My goal was a mean nearest-neighbour distance of 2.862 Å for Nb3Sb2 (R-3m), within 0.001 Å, by adjusting the pressure. I did the calculations in UPET 0.3.1 at the PET-OMat-S level. Of all the settings, only 0, 1, 2 and 4 GPa are open to me for runs.

Starting at 0 GPa, I got a value of 2.872 Å. The last result was too high, and since pressure usually brings the atoms closer together, 1 GPa was the sensible next setting. That run gave 2.870 Å.

The last two runs, joined by a straight line, point to about 5.0 GPa. I went with 4 GPa, the closest I could do, which gave 2.862 Å. This meets the target of 2.862 Å within the tolerance, and I ended the search after three runs.